Target for this series: an electron affinity of 1.75 eV for ScAlN2 (P3m1), within 0.02 eV, by adjusting the thickness of a film with (11-20) faces. Calculations are done with HSE06 in VASP 6.6.1. Prior to these calculations, all structures had been relaxed using PBEsol. The accessible settings are limited to 5, 6.7, 8.3 and 10 Å, and the answer is therefore confined to these values.

The first run, at 6.7 Å, gave 1.82 eV. The value exceeds the target, and one run alone does not indicate the direction. A second run at 5 Å gave 2.17 eV. That step increased the distance to the target. The search was therefore continued on the other side, at 8.3 Å, giving 1.80 eV. The target was approached but not reached. The next run was therefore made further along, at 10 Å, and it gave 1.74 eV. The result agrees with the target of 1.75 eV within the tolerance, so no further runs are needed. The search took four runs.